Calculations with VASP 6.6.1 at the PBEsol level are used to find the biaxial strain in the (001) plane at which HfNb3O8 (Pmmm) has a volume per atom of 12.017 Å³ ± 0.020 Å³. Calculations are available only at -0.8, 0, +0.8 and +1.6 %.

At 0 %, the first calculation yields 11.870 Å³. Value so far: too low. Physically, stretching a crystal usually gives it more volume. The search therefore moves to +0.8 %, with the result 12.011 Å³. This value meets the target within the tolerance, and the search is finished after two runs.